## Al2GaBN4 (Pm): locating the pressure that yields a chosen density

This entry records a search for the pressure at which Al2GaBN4 (Pm) has a density of 4.29 g/cm³, to within 0.01 g/cm³. All runs use r2SCAN in the unnamed code. Only the settings 0, 3, 6 and 12 GPa were available for the calculations.

The first run, at 3 GPa, gave 4.24 g/cm³. Given that pressure raises the density, a value that is too low indicates on which side the next setting should lie. Accordingly, 6 GPa was chosen and gave 4.29 g/cm³. The result agrees with the target of 4.29 g/cm³ within the tolerance, so no further runs are needed. The search took two runs.